Crystals that contain gallium: picking a crystal by its Debye temperature

Which of 12 crystals that contain gallium has a Debye temperature of 467.20 K, within 20.00 K? You calculate the Debye temperature for one candidate at a time with SevenNet-l3i5 in SevenNet.

The table below lists the volume per atom of each candidate, taken from earlier calculations.

| candidate | structure | volume per atom (Å³) |
|---|---|---|
| ScGa3Cu4O8 | P-3m1 | 11.77 |
| AlGaPbO4 | Cc | 15.26 |
| GaInBi2 | P4_2/nmc | 30.21 |
| AlGaCu2O4 | Imm2 | 10.77 |
| GaAlN2 | P4/mmm | 9.12 |
| Al3GaSb2P2 | P-4m2 | 24.86 |
| Ga2In3Sb3As2 | Cm | 30.97 |
| Y2Sc2GaN5 | R3m | 12.49 |
| AlGa2Sb2As | P3m1 | 27.84 |
| Ga4Sb2AsP | R3m | 25.51 |
| AlGa5N6 | Cm | 11.56 |
| Y3GaInN5 | R3m | 13.42 |

The choice follows a trend from earlier results for crystals that contain gallium. Where the volume per atom is larger, the Debye temperature is mostly lower. GaInBi2 comes first, with a Debye temperature of 67.02 K. The result lies below the target. You move to a smaller volume per atom and pick Y3GaInN5 (13.42 Å³), which yields 455.12 K. That matches the target of 467.20 K, and the search ends after two runs.